# Search over shear strain between [010] and [100] for a target mean nearest-neighbour distance in TiAl2 (Cmmm)

For TiAl2 (Cmmm), we look for the shear strain between [010] and [100] that gives a mean nearest-neighbour distance of 2.6930 Å within 0.0030 Å, using PBE calculations in CP2K 2026.2. We restrict the calculations to the settings 0, +1.8, +3.6 and +5.4 %, since the setup admits no others.

We begin with a run at 0 %. It gives 2.7301 Å. With the first setting at the edge of the range and its value too high, the search has only one direction to go. It proceeds to +1.8 %, which gives 2.7123 Å. From a linear estimate through the last two points, the target lies at about +3.8 %. At the nearest setting, +3.6 %, we find 2.6951 Å. The value falls within the tolerance. We stop the search.